Here we search 12 crystals that contain silicon for a volume per atom of 13.9 Å³, allowing 0.4 Å³ either way. Every calculation is a PBE+U run in VASP, made for one candidate before moving on. The table lists the candidates together with their mean atomic masses, which are already known.

```
candidate,structure,mean atomic mass (u)
Gd4Rh4Si3,C2/c,102.26
EuNi5Ru4Si4,I4/mcm,68.72
CaCr2Si2O8,P-3c1,25.25
Ba2FeSi2O7,P-42_1m,41.56
Gd3RhSiGe,Pnma,112.56
Eu3Rh2Si2,Pbcm,102.55
Eu3Tl4Si6,P-3m1,110.92
YFeSi2O7,C2,28.45
EuRh6Si3Ge,P-6m2,84.21
Eu4MgSi2N6,Fddd,59.41
BaNa4GdSi8,Ima2,43.66
Gd2RhSi3,P6_3/mmc,83.61
```

We are guided by earlier results for crystals that contain silicon: within this group, a higher mean atomic mass mostly goes with a larger volume per atom.

Take Gd2RhSi3 first. Its calculated volume per atom is 19.6 Å³.

The result is above the target. The next candidate should have a lower mean atomic mass, and BaNa4GdSi8, at 43.66 u, gives 24.2 Å³.

Against expectation, BaNa4GdSi8 moves us away from the target, so the mean atomic mass alone cannot guide the choice. We go on. To bring the value down, we move to CaCr2Si2O8, whose mean atomic mass of 25.25 u is lower. Its result is 14.1 Å³.

This is the crystal that meets the target of 13.9 Å³, and we stop after three runs.